### Required pressure for a given lattice parameter a of SiGe3C2 (P3m1)

I want to know at what pressure the lattice parameter a of SiGe3C2 (P3m1) comes to 3.1183 Å, within 0.0010 Å, and I determine this from rVV10 calculations run in the unnamed code. I can run the calculation at 0, 1, 2 and 3 GPa and at no other setting.

At 0 GPa the result is 3.1460 Å. Status: the value is too high. From physics, pressure usually shortens the lattice parameters. I therefore ran 1 GPa next, which returned 3.1360 Å. The straight line through the last two results meets the target at about 2.8 GPa. At 3 GPa, the closest setting, the result is 3.1185 Å. That meets the target within tolerance. I ended the search after three runs.